Finding a target work function among films with (001) faces that contain silicon

The question is which of 11 films with (001) faces that contain silicon has a work function of 3.80 eV, within 0.04 eV. We calculate the work function one candidate at a time with r2SCAN in the unnamed code.

We already have the mean nearest-neighbour distance of every candidate from earlier calculations. The table sums it up.

```json
[
  {"candidate": "NiPdSi2(001)", "crystal structure": "P2_1/m", "film": "11.8 Å", "mean nearest-neighbour distance (Å)": 2.307},
  {"candidate": "NiSi(001)", "crystal structure": "Pnma", "film": "5.5 Å", "mean nearest-neighbour distance (Å)": 2.227},
  {"candidate": "TiNiSi(001)", "crystal structure": "Pnma", "film": "10.4 Å", "mean nearest-neighbour distance (Å)": 2.379},
  {"candidate": "Ni4PdSi5(001)", "crystal structure": "–", "film": "14 Å, Pd at the surface", "mean nearest-neighbour distance (Å)": 2.276},
  {"candidate": "CoNiSi2(001)", "crystal structure": "P2_1", "film": "17.9 Å", "mean nearest-neighbour distance (Å)": 2.298},
  {"candidate": "TiSi2(001)", "crystal structure": "Fddd", "film": "6.4 Å", "mean nearest-neighbour distance (Å)": 2.530},
  {"candidate": "ZrSi2(001)", "crystal structure": "Cmcm", "film": "9.2 Å", "mean nearest-neighbour distance (Å)": 2.527},
  {"candidate": "SrSi2(001)", "crystal structure": "P4_332", "film": "8.1 Å", "mean nearest-neighbour distance (Å)": 2.596},
  {"candidate": "WMo2Si6(001)", "crystal structure": "C222", "film": "6.6 Å", "mean nearest-neighbour distance (Å)": 2.516},
  {"candidate": "HfTa2Si6(001)", "crystal structure": "C222", "film": "6.6 Å", "mean nearest-neighbour distance (Å)": 2.567},
  {"candidate": "CoNi3Si4(001)", "crystal structure": "–", "film": "11 Å, Co at the surface", "mean nearest-neighbour distance (Å)": 2.246}
]
```

Within films with (001) faces that contain silicon, the work function is mostly smaller when the mean nearest-neighbour distance is larger, based on earlier results. We lean on that here. Starting with NiPdSi2(001), we get a work function of 4.62 eV. The result is above target, so a larger mean nearest-neighbour distance is called for. SrSi2(001) has 2.596 Å and comes out at 3.58 eV. Linear estimate from the last two results: a mean nearest-neighbour distance of about 2.535 Å. Among the candidates left, TiSi2(001) is closest (2.530 Å) and gives 3.78 eV. So this is the one, and the search ends here.